**Which of the sheets that contain selenium has the electron affinity we want**

We have 14 sheets that contain selenium and want one whose electron affinity is 5.0 eV, give or take 0.1 eV. We calculate the electron affinity for one candidate after another with LDA in GPAW. The geometry comes from another method: we relax each crystal structure with PBE+D3(BJ) before computing anything else.

Earlier calculations tell us the band gap of all the candidates. Let us write them down.

| candidate | form | band gap (eV) |
|---|---|---|
| P2Se3 | 2 layers | 1.60 |
| GeSn2Se6 | 2 layers | 0.17 |
| HfPt2Se6 | 2 layers | 0.50 |
| BiSbSe3 | parallel, Se over Se | 0.40 |
| Zr2Hf2Se3S5 | 2 layers | 0.37 |
| ZrHf2Se3S3 | 3 layers | 0.40 |
| ZrHf2Se4S2 | 2 layers | 0.32 |
| BiSb3Te5Se | single layer | 0.60 |
| Sb4Te5Se | single layer | 0.64 |
| BiSbSe2I2 | 2 layers | 1.32 |
| Sb2TeSe2 | 3 layers | 0.28 |
| HfSe2 | parallel, Se over a deeper Se | 0.24 |
| SbAsTe2Se | 3 layers | 0.40 |
| Bi2Se3 | 3 layers | 0.35 |

Among sheets that contain selenium, a larger band gap mostly goes with a smaller electron affinity, judging by earlier results. That guides our choice here.

1. We start with P2Se3, and its electron affinity comes out at 3.6 eV.
2. That lands too low. We choose BiSb3Te5Se, which has a smaller band gap of 0.60 eV, and get 4.6 eV.
3. A straight line through the last two results puts the target at a band gap of about 0.20 eV. Of the crystals left, GeSn2Se6 comes nearest, at 0.17 eV, and gives 5.6 eV.
4. That is too high, so we pick a crystal with a larger band gap: HfPt2Se6, at 0.50 eV, which gives 5.0 eV.

So this is the crystal we are looking for, and we stop after four runs.